**Which of the crystals that contain tantalum has the density of states near the Fermi level I was after**

I wanted to find, among 12 crystals that contain tantalum, one with a density of states near the Fermi level of 0.67 states/eV per atom give or take 0.02 states/eV per atom. Each candidate was calculated in turn with PW91 in SIESTA. I collected the volume per atom of the candidates from earlier calculations in this table:

| candidate | structure | volume per atom (Å³) |
|---|---|---|
| TiTaCN | R3m | 10.6 |
| Ta2Cu | P4/mmm | 18.0 |
| HfTa2C3 | Immm | 11.6 |
| TaMo5 | P2/m | 16.2 |
| Ta3Si | Pm-3n | 16.9 |
| TaC | rock salt | 11.3 |
| HfTaC2 | R-3m | 11.9 |
| TaMo3 | Pm-3n | 16.7 |
| TaNb2C3 | Immm | 11.3 |
| TaSnS4 | Cmmm | 23.1 |
| Hf2TaC2N | P-3m1 | 11.9 |
| TaInO2 | P-6m2 | 14.4 |

Among crystals that contain tantalum, a larger volume per atom has mostly gone with a higher density of states near the Fermi level in earlier results. I relied on that when picking candidates.

The first candidate is HfTaC2, and its density of states near the Fermi level comes out as 0.28 states/eV per atom. To bring the value up, Ta3Si is chosen for its larger volume per atom (16.9 Å³). Result: 1.09 states/eV per atom. A linear estimate from the last two results gives a volume per atom of roughly 14.3 Å³, so I went with TaInO2 (14.4 Å³), the closest left, and got 0.35 states/eV per atom. Linearly, the last two results point to a volume per atom of about 15.5 Å³. The nearest remaining crystal is TaMo5 with 16.2 Å³. It comes out at 0.52 states/eV per atom. That is too low. The next candidate has a larger volume per atom. It is TaMo3, at 16.7 Å³, and it gives 0.90 states/eV per atom. After five runs, I have to stop here without a match. Going by the results so far and the rule I used to choose candidates, the crystal I'm after should have a volume per atom between 16.2 Å³ and 16.7 Å³, but none of the candidates I haven't tried yet falls in that range. The closest I got was 0.52 states/eV per atom for TaMo5.